For HC2 (P2_1/c), the pressure is sought at which the lattice parameter a equals 9.671 Å to within 0.020 Å. Each run uses rVV10 in the unnamed code. Calculations are available only at 0, 2, 4 and 6 GPa.

We start at 0 GPa, which gives 9.910 Å.

The value so far is too high. Since pressure usually shortens the lattice parameters, the next setting is 2 GPa, which gives 9.669 Å.

This meets the target of 9.671 Å within the tolerance, and no further runs are needed.

Exactly 9.671 Å would require about 1.98 GPa, as interpolation between the runs shows.